# Setting the minimum direct gap of NaAg4Br5 (C2/m) through the choice of biaxial strain in the (001) plane

Which biaxial strain in the (001) plane gives NaAg4Br5 (C2/m) a minimum direct gap of 1.26 eV, within 0.01 eV? Runs with PBE in GPAW settle it. Calculations are limited to the settings 0, +0.8, +1.6 and +2.4 %.

The first run, at +2.4 %, gives 1.35 eV.

The first run used an end setting of the range and its result was too high, so only settings on one side remain. The next is +0.8 %, which gives 1.26 eV.

The result is close enough to 1.26 eV, and the search ends here.